Search over strain along [0001] under uniaxial stress for a set volume per atom of LuAlGa2O6 (R3)

The question is which strain along [0001] under uniaxial stress brings the volume per atom of LuAlGa2O6 (R3) to 10.395 Å³, within 0.010 Å³. Calculations with SevenNet-l3i5 in SevenNet answer it. Runs are possible only at -2, -1, 0, +1 and +2 %.

The search starts at 0 %. The result is 10.429 Å³.
So far the result is too high. Since stretching a crystal usually gives it more volume, the next setting is −1 %. It gave 10.367 Å³.
The results for −1 % and 0 % straddle 10.395 Å³. These settings are neighbours. Neither result is close enough. −1 % gives the nearest value, 10.367 Å³. A straight line between the two results meets the target near −0.5 %.